## Searching crystals that contain oxygen for a target mean nearest-neighbour distance

Target: a mean nearest-neighbour distance of 2.1969 Å ± 0.0200 Å, sought among 12 crystals that contain oxygen. Each candidate is a separate SevenNet-0+D3(BJ) calculation in SevenNet.

The table below gives the known mean atomic mass for every candidate.

| candidate | structure | mean atomic mass (u) |
|---|---|---|
| Si2GeO6 | C2 | 25 |
| BaTiO3 | Amm2 | 47 |
| Ba2HfTiO6 | Fm-3m | 60 |
| Sc3GaO6 | R3 | 30 |
| Ba2ZrTiO6 | P4/mmm | 51 |
| Mg3Zn2O5 | Immm | 28 |
| SnO2 | Pbcn | 50 |
| ZrSiO4 | I4_1md | 31 |
| SiO2 | P6_222 | 20 |
| Si2GeSnO8 | Cmm2 | 31 |
| BaAl2SnO6 | R32 | 41 |
| NaLiMn2O4 | Pmm2 | 25 |

The choice was guided by earlier results for crystals that contain oxygen: where the mean atomic mass is higher, the mean nearest-neighbour distance is mostly larger as well. First candidate: ZrSiO4, 1.8129 Å. To bring the value up, a candidate with a higher mean atomic mass is needed. Ba2HfTiO6, whose mean atomic mass is 60 u, gives 2.1867 Å. That matches 2.1969 Å closely enough, so the search stops after two runs.